Goal: among 8 films that contain silicon, find one whose work function is 4.35 eV within 0.04 eV. Method: LDA calculations in VASP, one candidate after another.

From earlier calculations, the mean nearest-neighbour distance of every candidate is already known:

| candidate | crystal structure | film | mean nearest-neighbour distance (Å) |
|---|---|---|---|
| TiSiGe(010) | C2/c | 8.3 Å | 2.520 |
| SrAg2Si2(100) | I4/mmm | 6.5 Å | 2.568 |
| CoNi2Si6(100) | Immm | 7.5 Å | 2.290 |
| NiPtSi2(110) | P4mm | 6.9 Å | 2.338 |
| CoNiSi2(010) | Pmn2_1 | 5.1 Å | 2.239 |
| ZrVSi2(100) | Pmn2_1 | 3.7 Å | 2.462 |
| ZrPtSi2(100) | Pmn2_1 | 8.1 Å | 2.518 |
| Mg2PtSi(10-10) | P6_3/mmc | 3.7 Å | 2.374 |

The choice is guided by earlier results for films that contain silicon. In these, the crystals with a larger mean nearest-neighbour distance mostly have a smaller work function.

First, NiPtSi2(110) is calculated. The result is a work function of 5.22 eV.

This is too high, so the next candidate should have a larger mean nearest-neighbour distance. We take ZrPtSi2(100), whose mean nearest-neighbour distance is 2.518 Å. It gives 4.35 eV.

The value is within the tolerance. This crystal is therefore the one sought, and the search ends after two runs.